The goal is a volume per atom of 14.90 Å³ for Si4Ge2SnC3 (R3m), within 0.05 Å³. We change the pressure and calculate the volume per atom with GFN1-xTB, using tblite. You can run the calculation at 0, 2, 4, 6 and 8 GPa, but at no other setting.

At 6 GPa, the first run gives 15.14 Å³. So far the result is too high. We use a known fact here: pressure lowers the volume per atom. This points to 8 GPa, which gives 14.93 Å³. This is close enough to 14.90 Å³. We stop after two runs.